The mean nearest-neighbour distance of ZnCdO2 (R3m) depends on the thickness of a film with (11-20) faces. Target: 1.968 Å, tolerance 0.002 Å. Each run is a PBEsol calculation in GPAW. The calculations cover 5, 6.7, 8.4 and 10.1 Å. No other settings are available.

The first run is at 6.7 Å. It gives 1.953 Å. Below target. We try 5 Å to learn which way to move. It gives 1.940 Å. The result moved away from the target. Next run is on the opposite side: 10.1 Å. It gives 1.974 Å. Bracket: 6.7 Å to 10.1 Å. Next setting inside the bracket: 8.4 Å. Result: 1.968 Å. This is within the tolerance. The search ends after four runs.